The aim is the pressure giving LaYO3 (P3m1) a lattice parameter a of 3.8123 Å, within 0.0020 Å, found by PBE calculations in CP2K. Results are available solely for 0, 1.5, 3 and 6 GPa.

The search starts at 0 GPa, with 3.8222 Å. It is known that pressure usually shortens the lattice parameters. As the value obtained so far is too high, 1.5 GPa is chosen next and yields 3.8121 Å. The result matches the target of 3.8123 Å within the tolerance, so the search ends after two runs.